For Al4AsP3 (Amm2), we seek the biaxial strain in the (001) plane that yields a density of 2.777 g/cm³ to within 0.007 g/cm³, by means of LDA calculations in VASP. The settings considered here are limited to -3.6, -2.4, -1.2 and 0 %.

An initial run at 0 % yields 2.764 g/cm³. The result to date is too low. It is established that stretching a crystal usually lowers its density, so the search continues with −2.4 %, for which a value of 2.833 g/cm³ is obtained.

The target lies between the results at −2.4 % and 0 %, so the next run is at −1.2 %, which yields 2.797 g/cm³. The target of 2.777 g/cm³ lies between the results for the adjacent settings −1.2 % and 0 %, yet neither falls within the tolerance. The closer of the two is 0 %, at 2.764 g/cm³, and linear interpolation places the target at approximately −0.5 %.